# Finding the biaxial strain in the (001) plane that gives a target volume per atom for CoNiPd2Si4 (Pm)

Calculations with MACE-MPA-0 in MACE were used to find the biaxial strain in the (001) plane at which the volume per atom of CoNiPd2Si4 (Pm) is 13.064 Å³, within 0.030 Å³. Only -3, -2, -1 and 0 % can be run, and nothing in between.

First run, at 0 %: 13.316 Å³. The last value is too high, and stretching a crystal usually gives it more volume. The next setting is therefore -2 %, with a result of 12.999 Å³. With the target between the values at -2 % and 0 %, a run at -1 % gives 13.153 Å³. The target of 13.064 Å³ falls between the results for -2 % and -1 %, which are adjacent settings, and both miss it by more than the tolerance. Best available: -2 %, giving 12.999 Å³. A straight line between the two reaches the target near -1.6 %.

Below is the complete record of runs, in chronological order.

```
strain (%)  volume per atom (Å³)
0                         13.316
-2                        12.999
-1                        13.153
```